At what share of Ag replaced by Pt does the lattice parameter b of Ag (C2/m) reach 4.151 Å, to within 0.002 Å? We answer this with calculations using MACE-MPA-0 in MACE. Calculations can only be run at the following settings: 0, 3.7, 6.25 and 12.5 %.

The first calculation is made at 12.5 % and gives 4.125 Å.

At the extreme setting the value is too low. With no setting further out to try, the search has to continue on the opposite side, and 6.25 % is the next candidate. Its result is 4.144 Å.

From a straight line through the two most recent points, the target lies near 3.9 %. At 3.7 %, the nearest available setting, the result is 4.151 Å.

The target of 4.151 Å is met within the tolerance, and the search ends here.

The following table gathers the runs described above, listed in the order they were done.

| share replaced (%) | b (Å) |
|---|---|
| 12.5 | 4.125 |
| 6.25 | 4.144 |
| 3.7 | 4.151 |